### Reaching a wanted mean nearest-neighbour distance in SiGeN2O (Cc): a scan of the biaxial strain in the (001) plane

Using PBE in VASP, we search for the biaxial strain in the (001) plane that gives SiGeN2O (Cc) a mean nearest-neighbour distance of 1.703 Å, within 0.001 Å. At settings other than -3, -1.5, 0, +1.5 and +3 %, no runs could be done.

The first run, at 0 %, gives 1.707 Å. Up to this point the value was too high. It is known that stretching a crystal usually moves its atoms apart, so the search moved to −1.5 % and obtained 1.702 Å. The result lies close enough to 1.703 Å to count as a match, and the search stopped here. Exactly 1.703 Å would lie at about −1.20 %, based on interpolation between the runs.